How to find the biaxial strain in the (100) plane that gives W3MoSe5S3 (Cm) a wanted density

Here we search for the biaxial strain in the (100) plane that gives W3MoSe5S3 (Cm) a density of 8.37 g/cm³, with a tolerance of 0.02 g/cm³, by running GFN1-xTB calculations in tblite 0.8.0. Runs are available at -1.6, -0.8, 0, +0.8 and +1.6 % and at no other settings.

Starting at 0 %, the calculation returns 8.61 g/cm³. A value that is too high can be corrected with some basic physics: stretching a crystal usually lowers its density. So we move to +1.6 %. This gives 8.38 g/cm³. This lies within the tolerance, so we are done.